We look for the pressure that brings the maximum zone-centre phonon frequency without LO shift of ZnHgS2 (R3m) to 355.17 cm⁻¹, to within 2.00 cm⁻¹, with PET-MAD-S 1.6+D3(BJ) calculations run in UPET. Runs can be done only at 0, 2, 4 and 6 GPa.

We start at 0 GPa and obtain 328.83 cm⁻¹.

The first run used an end setting of the range and its result was too low, so only settings on one side remain. The next is 4 GPa, which gives 356.28 cm⁻¹.

That meets the target 355.17 cm⁻¹ within the tolerance. Search complete after two runs.